Selecting a crystal with a set transverse speed of sound from crystals that contain copper

The search covers 10 crystals that contain copper and looks for a transverse speed of sound of 1.1 km/s within 0.1 km/s. Each candidate is calculated in turn with PBEsol in the unnamed code.

Each candidate's volume per atom, as obtained in earlier calculations, is given here.

| candidate | structure | volume per atom (Å³) |
|---|---|---|
| Al2CuRh | C2/m | 13.49 |
| TaCuW2 | P4mm | 15.15 |
| Cs2CuAgO2 | C2/m | 27.23 |
| Al3Cu | Cu3Au type | 14.72 |
| InCuAu2 | I4/mmm | 16.58 |
| CaCuO2 | P4/mmm | 11.47 |
| Cu2B2SeS3 | C2 | 14.40 |
| Cu2HgSiSe2S2 | Fmm2 | 20.36 |
| NiCu7 | Fm-3m | 11.16 |
| La2CoCuO6 | R-3 | 11.19 |

In earlier results on crystals that contain copper, volumes per atom and transverse speeds of sound mostly move in opposite directions, a larger volume per atom going with a lower transverse speed of sound. The search relies on this.

La2CoCuO6 comes first and gives 2.7 km/s. The result lies above the target, so the search moves to a larger volume per atom. Cu2HgSiSe2S2, at 20.36 Å³, gives 2.1 km/s. Next, with a larger volume per atom: Cs2CuAgO2 (27.23 Å³), giving 1.1 km/s. The search stops here, since this crystal matches 1.1 km/s.